Using VASP with PBEsol, I searched for the biaxial strain in the (0001) plane at which the basal-plane Drude plasma energy of Ca2N (R-3m) comes to 3.241 eV, within 0.006 eV. For this check, the available settings are -1.5, -0.75, 0, +0.75 and +1.5 %, so the answer has to come from one of those.

At 0 % the result is 3.213 eV. That's too low, and one run doesn't show which way to go, so the next is at −1.5 %. It gives 3.276 eV. Drawing a straight line through the last two results puts the target near −0.67 %. I ran the nearest setting, −0.75 %, and got 3.240 eV. Close enough to the target of 3.241 eV. Done after three runs.